### Pressure needed for a given minimum direct gap in Lu2Ge2O5 (P-3m1)

At what pressure is the minimum direct gap of Lu2Ge2O5 (P-3m1) equal to 1.72 eV, within 0.02 eV? HSE06@PBE calculations in GPAW give the answer. The structures used here are PBE relaxations. The available settings are 0, 3, 6, 9 and 12 GPa, and no others can be run.

A run at 0 GPa yields 1.93 eV. Starting at the extreme setting left a value that is too high. Every remaining setting lies on one side. The next run uses 6 GPa and gives 1.72 eV. This is within the tolerance of the target, so the search ends.